Target: a maximum zone-centre phonon frequency without LO shift of 189.3 cm⁻¹, within 20.0 cm⁻¹, for one of 9 crystals of three elements. Calculations are done one at a time with MACE-MPA-0 in MACE 0.3.16.

The table below gives the bulk modulus of the candidates as found in earlier calculations.

```json
[
  {"candidate": "Ta2NbAl9 (C2/m)", "bulk modulus (GPa)": 161.2},
  {"candidate": "La3ScN (Pm-3m)", "bulk modulus (GPa)": 49.3},
  {"candidate": "Cu3Pd3Sb2 (I-4m2)", "bulk modulus (GPa)": 114.5},
  {"candidate": "MgZnSe2 (R3m)", "bulk modulus (GPa)": 50.9},
  {"candidate": "Th2ZrO6 (P-3m1)", "bulk modulus (GPa)": 207.2},
  {"candidate": "HfAlCo2 (P4/mmm)", "bulk modulus (GPa)": 174.8},
  {"candidate": "SrMnIn2 (I4/mmm)", "bulk modulus (GPa)": 31.9},
  {"candidate": "ScTaO4 (Pbcn)", "bulk modulus (GPa)": 193.6},
  {"candidate": "VCoGe (P6_3/mmc)", "bulk modulus (GPa)": 185.6}
]
```

Among crystals of three elements, a higher bulk modulus mostly goes with a higher maximum zone-centre phonon frequency without LO shift, according to earlier results. The choice follows this.

1. The first calculation, for HfAlCo2, gives 327.3 cm⁻¹.
2. The result is above target. Next comes Ta2NbAl9, whose bulk modulus is lower at 161.2 GPa, and it gives 380.0 cm⁻¹.
3. The rule of thumb fails for Ta2NbAl9: its result lies further off. The bulk modulus is only a rough guide. Since the value is too high, a crystal with a lower bulk modulus is chosen next. This is Cu3Pd3Sb2, with 114.5 GPa, and it gives 178.7 cm⁻¹.

Search ends at Cu3Pd3Sb2, which gives 178.7 cm⁻¹.